Among 12 films that contain iron, which has a surface energy of 3.190 J/m², within 0.070 J/m²? To find out, we calculated the surface energy of one candidate at a time with PBEsol in VASP. The table below gives the mean nearest-neighbour distance for each candidate, as obtained in earlier calculations.

```
candidate      crystal structure    film  mean nearest-neighbour distance (Å)
TiFe(110)              CsCl type  16.5 Å                               2.4754
CrFe2(001)                  Fmmm   5.9 Å                               2.3836
MgFeCuMo(110)               P4mm   7.5 Å                               2.5081
FeCo2Pd2(100)               C2/m  10.9 Å                               2.4555
V2FeRu(110)               P4/mmm   4.1 Å                               2.3228
FeTe2(001)                  Pnnm   7.7 Å                               2.4278
Fe5Ni2(100)                 C2/m   4.1 Å                               2.3657
FeSb2(010)                  Pnnm   9.6 Å                               2.5251
Fe2B(101)                 I4/mcm   6.4 Å                               2.0487
ZnFeNi2(110)                Pmmm   4.1 Å                               2.3565
Fe2CoPt(001)                Cmcm   6.1 Å                               2.4490
Fe2NiPt(110)                Pmmm   6.4 Å                               2.4798
```

In earlier results for films that contain iron, the mean nearest-neighbour distance and the surface energy mostly move in opposite directions, so that a larger mean nearest-neighbour distance goes with a lower surface energy. We use this to pick candidates.

For the first candidate, Fe2NiPt(110), the calculation yields a surface energy of 2.217 J/m². The value lies below the target. A crystal with a smaller mean nearest-neighbour distance is therefore next: V2FeRu(110), whose mean nearest-neighbour distance is 2.3228 Å. It gives 2.608 J/m². A straight line through the last two results puts the target at a mean nearest-neighbour distance of about 2.0891 Å. Of the candidates left, Fe2B(101) comes nearest (2.0487 Å), and it gives 3.147 J/m². The calculation for Fe2B(101) gives 3.147 J/m², which is close enough to 3.190 J/m². This took three runs in all.